The aim here is to find the biaxial strain in the (0001) plane at which Hf2SnTeS5 (P3m1) has a volume per atom of 24.3 Å³, within 0.1 Å³. The volume per atom was calculated with r2SCAN+D3(BJ) in VASP 6.6.1. Only the settings 0, +1.5, +3 and +4.5 % are accessible in these calculations.

We started at 0 %, which gives 23.7 Å³.
At this point the value is too low. It is known that stretching a crystal usually gives it more volume. Following this, we chose +3 %, which gives 24.8 Å³.
The linear estimate based on the last two runs is about +1.6 %. At +1.5 %, the nearest setting available, the result is 24.3 Å³.
With 24.3 Å³ at +1.5 %, the target is met, after three runs.